Density of states near the Fermi level of NiSb2Te4 (single layer) versus biaxial strain in its plane: search for a target value

We search for the biaxial strain in its plane that brings the density of states near the Fermi level of NiSb2Te4 (single layer) to 0.89 states/eV per atom, within 0.02 states/eV per atom, using PBE calculations in GPAW. The available settings are limited to 0, +1, +2 and +3 %.

The first run, at 0 %, gives 0.77 states/eV per atom. With the value of the first run too low at the extreme setting, the search can proceed in one direction only. It continues with +2 %, giving 0.92 states/eV per atom. The results at 0 % and +2 % bracket the target. A run at +1 %, between them, gives 0.84 states/eV per atom. Settings +1 % and +2 % are neighbours, and their results lie on either side of the target, 0.89 states/eV per atom. Neither is within tolerance, so no setting qualifies. The closest result is 0.92 states/eV per atom, for +2 %, and a straight line between the two reaches the target at about +1.6 %.